The task is to find, among 11 crystals of two elements, one whose maximum zone-centre phonon frequency without LO shift is 202.32 cm⁻¹, within 10.00 cm⁻¹. I calculate candidates one by one with r2SCAN in the unnamed plane-wave code.

The table below lists the mean atomic mass of each candidate, which is already known.

```
candidate           mean atomic mass (u)
AlIn (R-3m)                         70.9
WAs2 (I4/mmm)                      111.2
HgTe (zinc blende)                 164.1
HgSe (wurtzite)                    139.8
CuAg2 (I4/mcm)                      93.1
NiGe (Pnma)                         65.7
MgSe (NiAs type)                    51.6
CaSi (Cmcm)                         34.1
PtBi (NiAs type)                   202.0
InCd (WC type)                     113.6
Ti2O3 (R-3c)                        28.7
```

I let earlier results for crystals of two elements guide the choice. In those, the maximum zone-centre phonon frequency without LO shift is mostly lower where the mean atomic mass is higher.

For MgSe, the first candidate, the maximum zone-centre phonon frequency without LO shift comes out at 374.06 cm⁻¹. Too high, so I move to a higher mean atomic mass. InCd has 113.6 u and comes out at 103.81 cm⁻¹. A linear estimate places the target at a mean atomic mass near 91.0 u. Among the remaining crystals, CuAg2 with 93.1 u is closest. It gives 262.91 cm⁻¹. A straight line through the last two results puts the target at a mean atomic mass of about 100.9 u. Of the crystals left, WAs2 comes nearest (111.2 u), and it gives 196.58 cm⁻¹. It falls within the tolerance, so this crystal is the one, found after four runs.